Which of 12 point defects in crystals that contain gallium has a substitution energy of 2.354 eV, within 0.090 eV? The substitution energy is calculated with PBEsol in VASP, one candidate at a time.

Earlier calculations give the change in volume per atom of each candidate:

\begin{tabular}{lrrr}
\hline
candidate & crystal structure & defect & change in volume (\%) \\
\hline
ScGaN2 & P3m1 & Si-doped, cell of 36 atoms & -0.3 \\
Al2GaAsP2 & P3m1 & Pb-doped, cell of 24 atoms & 2.8 \\
AlGaIn2Sb3As & Amm2 & Cd-doped, cell of 32 atoms & 0.7 \\
GaPd5As & P4/mmm & Zn-doped, cell of 28 atoms & 0.0 \\
GaAlP2 & R3m & Te-doped, +4.5\% biaxial strain in the (0001) plane, cell of 28 atoms & 0.4 \\
Ga3In2As5 & R3m & Cd-doped, cell of 30 atoms & -0.7 \\
AlGa3PN3 & P3m1 & S-doped, cell of 32 atoms & 4.6 \\
ScGaIn2O6 & R3 & Pb-doped, cell of 40 atoms & 3.3 \\
GaAlAs2 & P3m1 & Sn-doped, cell of 32 atoms & 2.1 \\
Ga4As3N & P-43m & Ge-doped, cell of 32 atoms & 0.1 \\
Ga2InAsP2 & P3m1 & S-doped, cell of 24 atoms & 1.3 \\
Ga4AsP3 & R3m & S-doped, cell of 32 atoms & 0.9 \\
\hline
\end{tabular}

The choice of the next candidate follows a trend from earlier results for point defects in crystals that contain gallium: where the change in volume per atom is larger, the substitution energy is mostly higher as well.

1. The calculation for Si-doped ScGaN2 comes first and yields -0.205 eV.
2. Since the value is below the target, the search moves to a larger change in volume per atom. Pb-doped ScGaIn2O6, at 3.3 %, yields 3.312 eV.
3. A straight line through the last two results puts the target at a change in volume per atom of about 2.3 %. Of the remaining candidates, Sn-doped GaAlAs2 comes nearest (2.1 %) and gives 1.437 eV.
4. The last two results define a straight line that reaches the target at a change in volume per atom of about 2.7 %. The next candidate, Pb-doped Al2GaAsP2 (2.8 %), gives 2.365 eV.

This matches 2.354 eV within the tolerance. The search ends here.